The target is a density of 5.349 g/cm³ for Al4InN5 (R-3m). A deviation of up to 0.010 g/cm³ is acceptable. We change the biaxial strain in the (0001) plane and calculate with AM05 in SIESTA. Keep in mind that only a few settings are available. They are -2.25, -1.5, -0.75 and 0 %.

First we try 0 %. We obtain 5.274 g/cm³. The current value is too low. Here the physics helps, since stretching a crystal usually lowers its density. The next setting is therefore -0.75 %. It gives 5.342 g/cm³. This result is within the tolerance. No more runs are needed.